I looked for the biaxial strain in the (001) plane at which the in-plane stress of InAs (zinc blende) reaches 0.62 GPa, within 0.10 GPa, by calculating it with PBE+D3 in CP2K 2026.2. Only -2, -1, +1 and +2 % can be used as settings.

The first run, at −1 %, gives −0.70 GPa. The value so far is too low. Since more stretching needs more tensile stress, I moved to +2 %, which gave 1.26 GPa. A straight line through the last two runs reaches the target at about +1.0 %. The nearest available setting is +1 %, which gives 0.64 GPa. This is within the tolerance of the target, so I stopped the search here.